We want a crystal with a Debye temperature of 247.7 K, give or take 10.0 K, from a set of 10 crystals of space group Im-3m. Each candidate gets its own PBEsol calculation in VASP 6.6.1. The mean atomic mass of every candidate is already known and listed below.

\begin{tabular}{lr}
\hline
candidate & mean atomic mass (u) \\
\hline
Ga4CoIr3 & 114.3 \\
Ta7Ag & 171.8 \\
Sc4CuAg3 & 70.9 \\
Nb3W5 & 149.7 \\
Y4InCu3 & 82.6 \\
CsK3Au4 & 129.8 \\
Ru3OsSi4 & 75.7 \\
Sc4Ag3Rh & 75.8 \\
Zn3AlRh4 & 79.3 \\
Ti4Fe3Re & 68.2 \\
\hline
\end{tabular}

The choice is guided by earlier results for crystals of space group Im-3m. There, crystals with a higher mean atomic mass mostly had a lower Debye temperature.

Candidate one is CsK3Au4, which gives 121.8 K.

The result is too low. We move to Y4InCu3, whose mean atomic mass is lower at 82.6 u, and get 291.4 K.

That is above the target. A crystal with a higher mean atomic mass should help, so Ga4CoIr3 (114.3 u) is next, giving 282.1 K.

The window for the mean atomic mass is 114.3 u to 129.8 u, based on the results so far and the rule guiding the search. Checked against the untried candidates, it comes up empty. The nearest value we found was 282.1 K, for Ga4CoIr3. The search ends without a match.